## Choosing the biaxial strain in the (001) plane for a desired strain normal to the plane in GeO2 (rutile)

The target is a strain normal to the plane of 1.35 % for GeO2 (rutile), with a tolerance of 0.10 %, and the setting to be varied is the biaxial strain in the (001) plane. The calculations are done with rigid-ion Morse in LAMMPS 22 Jul 2025. The calculations are possible at the settings -2, -1, +1 and +2 % and at no others.

As a starting point, a run at +1 % yields −0.61 %. A crystal that is stretched in a plane usually gets thinner across it, as is known from physics. With the current value too low, this fixes the side on which the next setting lies, and −2 % was therefore run. Its result was 1.39 %. With this result the target of 1.35 % is met within the tolerance, and the search ends.